### Minimum direct gap of crystals that contain cadmium: search for a target value

This search looked among 16 crystals that contain cadmium for one with a minimum direct gap of 0.64 eV, within 0.10 eV, calculating one candidate after another with PBEsol+D3(BJ) in SIESTA. Values of the mean nearest-neighbour distance from earlier calculations are given below for all candidates.

```
candidate     structure  mean nearest-neighbour distance (Å)
Mg2ZnCdO4          P3m1                                1.989
ZnCd4Se5          I-4m2                                2.576
CdF2           fluorite                                2.326
CdHg2S3              Cm                                2.497
Zn3Cd3Te5S         P3m1                                2.613
BaCdC2O6           R-3m                                1.559
Li2CdSnS4         I-42m                                2.378
CdSnO2           P2_1/m                                2.135
ZnCdS2O8           Amm2                                1.607
Cd4HgSe5          I-4m2                                2.630
MgCdTe2           P-4m2                                2.774
CdSe        zinc blende                                2.600
Zn6Cd2SeS7           Cm                                2.345
SrCdS2O8           Amm2                                1.648
HgCdTe2            P3m1                                2.790
MgCd4Se5          I-4m2                                2.607
```

Earlier results for crystals that contain cadmium showed that those with a larger mean nearest-neighbour distance mostly had a smaller minimum direct gap. This guided the choice of candidates. HgCdTe2 came first and gave a minimum direct gap of 0.16 eV. Being too low, the result pointed to a smaller mean nearest-neighbour distance. Zn3Cd3Te5S (2.613 Å) was calculated next and gave 0.58 eV. This was the crystal that was sought, and the search stopped after two runs.